We are looking for a crystal among 13 crystals that contain barium whose formation energy is -2.667 eV/atom, give or take 0.100 eV/atom. Each candidate is calculated separately with SevenNet-0 in SevenNet.

Here are the volumes per atom of the candidates, all from earlier calculations.

```
candidate      structure  volume per atom (Å³)
Ba2CrHgS4         P4/mmm                 29.67
BaTiTe3         P6_3/mmc                 32.08
BaZrTe3         P6_3/mmc                 34.44
Ba2LaRuO6            R-3                 16.14
Ba2NdNbO6           C2/m                 16.38
Ba3CaNb2O9      P6_3/mmc                 16.26
BaGeCO              P3m1                 17.69
BaSrRu2O6           Imm2                 13.05
Ba4ZrHfTi2O12       Amm2                 14.36
BaSr3In4O10           P1                 16.56
BaTi2SnO6         P4/mmm                 12.74
BaCd2P2            P-3m1                 26.29
Ba3ZrSn2O9        P4/mmm                 14.94
```

Within crystals that contain barium, earlier results link the two properties. Crystals with a larger volume per atom mostly have a higher formation energy, and we pick the next candidate with this in mind. The search begins with BaSrRu2O6. Its formation energy is -1.767 eV/atom. The value is above the target, so we go to a smaller volume per atom. BaTi2SnO6, with 12.74 Å³, gives -2.679 eV/atom. Its value is close enough to -2.667 eV/atom, which makes it the crystal we wanted. The search took two runs.